Problem: at which biaxial strain in the (100) plane does the in-plane stress of TaNbO5 (Pmm2) reach 4.2 GPa, within 0.5 GPa? Calculations with SevenNet-0 in SevenNet 0.13.0 answer this. Runs can be done only at -2, -1, +1 and +2 %.

The first run, at +1 %, gives 2.4 GPa. Here the value is too low. It is known that more stretching needs more tensile stress, so +2 % is chosen next. The run gives 4.5 GPa. Here the result meets the target of 4.2 GPa within the tolerance, and the search is finished. By interpolation, the setting for exactly 4.2 GPa is about +1.86 %.